### AlIn3P4 (Cm): setting the mean nearest-neighbour distance by strain along [001] under uniaxial stress

Target: a mean nearest-neighbour distance of 2.4659 Å for AlIn3P4 (Cm), within 0.0004 Å. The setting varied is strain along [001] under uniaxial stress, and each run uses CHGNet 0.3.0 in the chgnet package. No settings other than -2.4, -1.6, -0.8 and 0 % are available for calculation.

Starting at -1.6 % gives 2.4689 Å.

The value so far is too high. Since stretching a crystal usually moves its atoms apart, the next setting is -2.4 %, which gives 2.4659 Å.

The search ends at -2.4 %: 2.4659 Å, within tolerance, after two runs.